Here's the question. At what share of Si replaced by Ge does the Young's modulus of Si (diamond) reach 99.32 GPa, within 2.00 GPa? We answer it with PET-OMat-S calculations in UPET. The choices are 0, 12.5, 50, 87.5 and 100 %. Those are the only settings we can run.

The first run is at 0 %, and it gives 145.79 GPa.

Too high at the extreme setting. So we can drop that end and look only the other way. 12.5 % is next. The result is 143.06 GPa.

Good direction. Not enough, though. We push on to 50 % and get 128.17 GPa.

The value moved toward the target but stopped short. So we try 87.5 %, further along. It gives 107.22 GPa.

We're closer, but not there yet. Keep going, to 100 %. That gives 100.49 GPa.

This one is within the tolerance. So we are finished. It took five runs.